**Search among crystals that contain silicon for a specified minimum direct gap**

The question addressed here is which of 17 crystals that contain silicon reaches a minimum direct gap of 5.2 eV, with a tolerance of 0.2 eV. It is answered by calculating the minimum direct gap with PBEsol in the unnamed plane-wave code, candidate by candidate.

The following table lists the volume per atom of the candidates, taken from previous calculations.

```
candidate	structure	volume per atom (Å³)
HfNiSi	half-Heusler	15.7
SiGe5N8	Pm	12.0
Ge2SiN4	R3m	9.4
SiO2	rutile	7.9
Si3As3N	P6_3/m	20.1
Hf2SiPbO8	P3m1	27.0
SiGeO4	P2	13.2
Si4GeC5	I-4m2	10.6
HfSi4GeN8	Pm	11.7
Si7Ge	R3m	20.3
SiGeN2O	P2_1	12.9
Si3SnO8	C2/m	8.8
Mg2SiGeN4	I-4	11.2
Al3Si5N9O	Pbcm	10.2
Si7Ge	P3m1	20.3
Ca2SiO4	I4/mmm	10.5
VCoSi	half-Heusler	12.9
```

For crystals that contain silicon, previous results show a tendency for the minimum direct gap to be smaller where the volume per atom is larger. This is used to guide the search.

Calculated first, Mg2SiGeN4 gives a minimum direct gap of 3.5 eV. Too low. The search turns to Si3SnO8, whose volume per atom of 8.8 Å³ is smaller, and finds 3.4 eV. Contrary to expectation, Si3SnO8 gives a value further from the target. The volume per atom is evidently not the only factor, and the search proceeds. With the value too low, SiO2 is chosen next for its smaller volume per atom of 7.9 Å³. The calculation returns 5.4 eV. This crystal therefore meets the target of 5.2 eV within the tolerance and is the one sought.